I look for a formation energy of −2.2386 eV/atom, within 0.1000 eV/atom, among 12 crystals of space group C222. Each candidate is calculated separately with r2SCAN in VASP. Known mean nearest-neighbour distances of the candidates, from earlier calculations:

```
candidate,mean nearest-neighbour distance (Å)
In4CuAgAs2Te4,2.6371
CuAuSn8,2.7964
ZrGe2O6,1.7723
Ga6AsP5,2.3670
In8AgAu,2.8619
Hf3SnO8,2.0494
Al8Cu3Ir,2.5210
Al8CuAg3,2.6085
TiSi2O6,1.6360
ZrTi3O8,1.9457
In4Cu2AsPSe4,2.4985
HfW3O8,1.9855
```

Among crystals of space group C222, a larger mean nearest-neighbour distance has mostly gone with a higher formation energy in earlier results. This guides my choice. The first calculation, for TiSi2O6, gives −3.0966 eV/atom. Too low a result was obtained, and the next candidate, HfW3O8, was picked for its larger mean nearest-neighbour distance of 1.9855 Å. Its result is −2.2927 eV/atom. This is the crystal I was looking for.